# Searching crystals that contain silicon for a wanted density

We looked for a crystal among 11 crystals that contain silicon whose density is 7.70 g/cm³, with a tolerance of 0.30 g/cm³. Each candidate was calculated in turn with PET-OMAD-S in UPET 0.3.1.

We already have the mean atomic mass for all candidates. It is given in the following table.

| candidate | mean atomic mass (u) |
|---|---|
| Si5GeSn2 (Cmm2) | 56.3 |
| Co2NiSi6 (Immm) | 38.3 |
| SrCaSi (Pnma) | 51.9 |
| Ni4Si5Ge3 (P-43m) | 49.4 |
| Si7Ge (P-43m) | 33.7 |
| SiSn3O8 (Cmmm) | 42.7 |
| Ta2Pt6Si (P-6) | 173.4 |
| Pd4SiGe3 (R3) | 84.0 |
| V10SiPbB4 (I422) | 49.2 |
| TiTaSi2 (Cmmm) | 71.2 |
| SiGe2PbN4 (I-4) | 54.6 |

Among crystals that contain silicon, earlier results show that a higher density is mostly found where the mean atomic mass is higher. This guided our choice.

First we calculated Ni4Si5Ge3: 5.93 g/cm³. This is too low, so next we tried a crystal with a higher mean atomic mass: TiTaSi2, whose mean atomic mass is 71.2 u. It gives 7.90 g/cm³. That is close enough, so this is the one.